Sought: a crystal, out of 11 crystals of space group P6_3mc that contain sulfur, whose band gap is within 0.04 eV of 0.99 eV. Method: rev-vdW-DF2. Program: VASP. One candidate per run. The candidates and their mean nearest-neighbour distance, taken from earlier calculations:

```
candidate  mean nearest-neighbour distance (Å)
WTeS                                     2.535
GeS                                      2.476
WS2                                      2.430
ZnPbSeS                                  2.531
MgIn2S4                                  2.496
PtS2                                     2.400
ReSeS                                    2.448
In2CuS4                                  2.422
SnS2                                     2.594
CdPbSeS                                  2.675
PtSeS                                    2.456
```

For crystals of space group P6_3mc that contain sulfur, earlier results indicate that the band gap is mostly larger when the mean nearest-neighbour distance is larger. This is used to select candidates.

1. The first candidate is PtSeS. Its band gap comes out as 0.19 eV.
2. Too low. Moving to a larger mean nearest-neighbour distance, CdPbSeS (2.675 Å) is calculated next and gives 1.01 eV.

This crystal satisfies the tolerance for the target value 0.99 eV, which ends the search after two runs.